Our question concerns CuPd (CsCl type): for which strain along [110] under uniaxial stress is its transverse strain equal to -0.7 %, within a tolerance of 0.1 %? We answer it by calculation, using the unnamed plane-wave code with r2SCAN. In the present case, a calculation can be run at -2, -1, +1 and +2 % only.

To begin with, we try +1 %, and the result is -0.4 %. Our result is too high, and we use what is known to decide the next step. As a crystal that is stretched in one direction usually shrinks across it, the appropriate setting is +2 %. With it we obtain -0.7 %. The value agrees with the target of -0.7 % within the tolerance, which concludes the search after two runs.